We search for the share of Cl replaced by Br that brings the formation energy of YTaCl8 (P2) to -1.77 eV/atom ± 0.01 eV/atom. All runs use PBE+D3(BJ) in VASP. The available settings are 0, 37.5, 50, 87.5 and 100 %. No other settings can be run.

The first run, at 87.5 %, gives -1.52 eV/atom. The value is too high, and the direction is not yet known. A run at 37.5 % gives -1.66 eV/atom.

The last step went the right way but not far enough. The next run is at 0 %. It gives -1.77 eV/atom. This lies within the tolerance. The search stops here, after three runs.